Picking from crystals of space group Pmn2_1 the crystal closest to a target minimum direct gap

We look among 8 crystals of space group Pmn2_1 for one whose minimum direct gap is 2.6 eV, to within 0.1 eV. Each candidate is calculated separately with GLLB-SC in GPAW. All structures were first relaxed with rev-vdW-DF2. The calculations here then started from them. The table lists the known mean atomic mass of each candidate.

| candidate | mean atomic mass (u) |
|---|---|
| SiSnS2F2 | 41.5 |
| GeSnS2 | 63.9 |
| Ge2NCl | 48.7 |
| SiSnSe2F2 | 57.1 |
| Sn2SeS | 87.1 |
| Ge2IN | 71.5 |
| GeSnSe2 | 87.3 |
| GeSnPI | 87.3 |

For crystals of space group Pmn2_1, earlier results point one way: a higher mean atomic mass mostly comes with a smaller minimum direct gap. The choice of candidate follows this.

SiSnS2F2 first. Its minimum direct gap is 3.1 eV.

The result is above the target, so we move to a higher mean atomic mass. SiSnSe2F2 has 57.1 u and gives 2.6 eV.

That matches the target of 2.6 eV, so this crystal is the one, found after two runs.